Among 10 crystals that contain nitrogen, we seek one with a maximum zone-centre phonon frequency without LO shift of 864 cm⁻¹ ± 20 cm⁻¹, computing candidates in turn with GFN1-xTB using tblite. The mean nearest-neighbour distance of each candidate is known from earlier calculations, as listed below.

```
candidate  structure  mean nearest-neighbour distance (Å)
B4AsP2N         Amm2                                 1.81
Si2PbN4       P2_1/m                                 1.79
Ga3InSbN3       Pmm2                                 2.13
AlB3As2N2         Cm                                 1.77
B5P4N             Cm                                 1.83
Si4GePbN8      F-43m                                 1.94
In6As5N         P3m1                                 2.52
GaB3P2N2       P-6m2                                 1.83
GaB7P4N4        Pmm2                                 1.61
VN         NiAs type                                 2.02
```

Earlier results for crystals that contain nitrogen show that a larger mean nearest-neighbour distance mostly goes with a lower maximum zone-centre phonon frequency without LO shift, which guides the choice.

For VN, the first candidate, the maximum zone-centre phonon frequency without LO shift is 455 cm⁻¹. The value is too low. AlB3As2N2, with a smaller mean nearest-neighbour distance (1.77 Å), gives 872 cm⁻¹. This is the crystal sought, found after two runs.